We look for the share of Te replaced by Se at which MgZnCd2Te4 (I-4) has a mean nearest-neighbour distance of 2.699 Å, within 0.009 Å. The runs use PBEsol in the unnamed code. Runs can be carried out at 0, 25, 50, 75 and 100 % and at no other setting.

The search begins at 25 %, where the value is 2.591 Å. Since the value is below the target and one run gives no direction, the next run is at 75 %. The result is 2.533 Å. Moving away from the target. Reversing to 0 % yields 2.698 Å. This meets the target 2.699 Å within the tolerance. The search ends, having taken three runs.